We want the Fermi velocity of GdZn (CsCl type) to be 3.500 ×10⁵ m/s, within 0.008 ×10⁵ m/s. The question is which pressure gives this. Calculations with PBEsol in FLEUR MaX-R8.1 answer it. A calculation is possible at 0, 0.5, 1 and 1.5 GPa, but at no other setting.

First, a run at 0 GPa. This gives 3.411 ×10⁵ m/s. Since the first run sits at the end of the range and gives a value that is too low, only one direction is open. We try 0.5 GPa. This gives 3.454 ×10⁵ m/s.

Draw a straight line through the last two results. It meets the target near 1.03 GPa. We run at 1 GPa, the closest setting. The result is 3.485 ×10⁵ m/s. The value moved toward the target but did not reach it. So we continue to 1.5 GPa. It gives 3.526 ×10⁵ m/s. The settings 1 GPa and 1.5 GPa are neighbours. The target 3.500 ×10⁵ m/s lies between their results, but neither result is within the tolerance. The closest is 1 GPa, with 3.485 ×10⁵ m/s. A straight line between the two results reaches the target at about 1.18 GPa.

For reference, the runs are listed below in the order in which they were made.

```
pressure (GPa),mean Fermi velocity (×10⁵ m/s)
0,3.411
0.5,3.454
1,3.485
1.5,3.526
```